## Progress report: pressure and the minimum direct gap of Al2GaAs2P (P3m1)

I am looking for the pressure at which the minimum direct gap of Al2GaAs2P (P3m1) comes to 2.295 eV (within 0.009 eV), using HSE06@PBE in GPAW 26.7.0. For the structures I used geometries previously relaxed with PBEsol. My runs are restricted to 0, 0.5, 1 and 2 GPa.

I started at 0 GPa, which gives 2.203 eV.
First run: extreme setting, value too low. Remaining settings lie on one side. Run at 0.5 GPa gives 2.248 eV.
Fitting a line to the last two runs puts the target at about 1.02 GPa, so I went to 1 GPa as the nearest setting. It gives 2.292 eV.
This is within the tolerance, so I stopped the search after three runs.